**A prescribed band gap for Li2TaNbO6 (R-3) and the biaxial strain in the (0001) plane required to reach it**

The following question is considered: at which biaxial strain in the (0001) plane is a band gap of 2.80 eV obtained for Li2TaNbO6 (R-3), within 0.01 eV? It is answered by calculations with PBE in CP2K. Prior to these calculations, the structures had been relaxed with PBEsol. The settings open to calculation are restricted to 0, +0.8, +1.6 and +2.4 %.

A value of 2.83 eV results from the first run, at +0.8 %.

This exceeds the target, but one run alone does not reveal how the value responds to the setting. A second run at +1.6 % gives 2.81 eV.

This is within the tolerance, and the search ends.